On the share of Sb replaced by Nb required for a given formation energy in Sb2O5 (Cmcm)

Using VASP and PBEsol, a series of runs was performed on Sb2O5 (Cmcm) to locate the share of Sb replaced by Nb at which its formation energy equals -1.283 eV/atom within 0.070 eV/atom. Calculations are available only at 0, 25, 50, 75 and 100 %.

The search begins at 100 %, where the result is -2.714 eV/atom.

With the first run at the outermost setting and its value too low, only settings on the opposite side are left to consider. The next run, at 50 %, gives -1.999 eV/atom.

The previous step approached the target without reaching it. A run further along, at 25 %, gives -1.657 eV/atom.

The last step went in the right direction but not far enough, so the next run is at 0 %, which gives -1.315 eV/atom.

This value meets the target within the tolerance, and the search is therefore complete.